The search concerned 12 films with (110) faces. An electron affinity of 4.450 eV, with a tolerance of 0.100 eV, was to be found, and the candidates were calculated one at a time at the PBEsol level with GPAW 26.7.0. The table below gives the mean nearest-neighbour distance of each candidate, as obtained in earlier calculations.

| candidate | crystal structure | film | mean nearest-neighbour distance (Å) |
|---|---|---|---|
| Si3Ge2C3(110) | Fmm2 | 9.5 Å | 1.95 |
| Pb2TeS(110) | P4/mmm | 9.4 Å | 2.95 |
| SrTe(110) | – | 9 Å, Sr at the surface | 3.21 |
| ZnF2(110) | rutile | 6.7 Å | 1.97 |
| Zn5Se2S3(110) | – | 10 Å, Se at the surface | 2.30 |
| CdSe(110) | zinc blende | 17.2 Å | 2.60 |
| CaTe(110) | rock salt | 15.6 Å | 3.10 |
| KCl(110) | rock salt | 6.6 Å | 3.07 |
| TiO2(110) | rutile | 13.0 Å | 1.87 |
| Rb2Se3(110) | Cmc2_1 | 18.7 Å | 2.79 |
| Cs2NaScI6(110) | Fm-3m | 16.8 Å | 3.09 |
| MgGeP2(110) | I-42d | 4.1 Å | 2.29 |

The selection is guided by earlier results for films with (110) faces, in which a larger mean nearest-neighbour distance mostly went with a smaller electron affinity.

1. TiO2(110) was calculated first, yielding an electron affinity of 5.340 eV.
2. A result above the target was obtained, so MgGeP2(110) was selected, having a larger mean nearest-neighbour distance of 2.29 Å. The calculation gave 4.305 eV.
3. The value falls short of the target. Accordingly, ZnF2(110), whose mean nearest-neighbour distance is smaller at 1.97 Å, was calculated next and yielded 5.072 eV.

The search was stopped after three runs. As follows from the results collected and the rule applied, the wanted crystal should have a mean nearest-neighbour distance between 1.97 Å and 2.29 Å. No candidate in this interval remains to be tried. Of the values obtained, 4.305 eV for MgGeP2(110) came closest to 4.450 eV.